**Screening crystals of space group Cmcm for a given Debye temperature**

Which of 14 crystals of space group Cmcm has a Debye temperature of 101 K, within 10 K? The Debye temperature is calculated with MACE-MPA-0 in MACE 0.3.16, one candidate at a time.

The following values of mean nearest-neighbour distance for the candidates come from earlier calculations.

```
candidate  mean nearest-neighbour distance (Å)
CsBaI3                                   3.559
AgBi2                                    3.086
EuRh2SiAs                                2.557
Y2ZrO5                                   2.151
CsAgO                                    2.387
Al3SbAs2                                 2.643
CoRuH3                                   1.671
CaCoSO                                   2.203
FeNi2                                    2.489
BaZr2PbO6                                2.238
NiCu2Sn                                  2.583
VZnO3                                    1.854
CeNO4                                    1.565
Ba2SrO3                                  2.671
```

Earlier results for crystals of space group Cmcm show that those with a larger mean nearest-neighbour distance mostly have a lower Debye temperature, and this guides the choice. The first candidate is CsAgO, and its Debye temperature comes out as 136 K. Too high, so the search moves to a larger mean nearest-neighbour distance. EuRh2SiAs, at 2.557 Å, gives 299 K. Against expectation, the value for EuRh2SiAs moves off target. Other factors besides mean nearest-neighbour distance play a part, and the search goes on. Since the value is too high, CsBaI3 follows, with its larger mean nearest-neighbour distance of 3.559 Å. The result is 95 K. Its result matches the target of 101 K within the tolerance, and the search stops after three runs.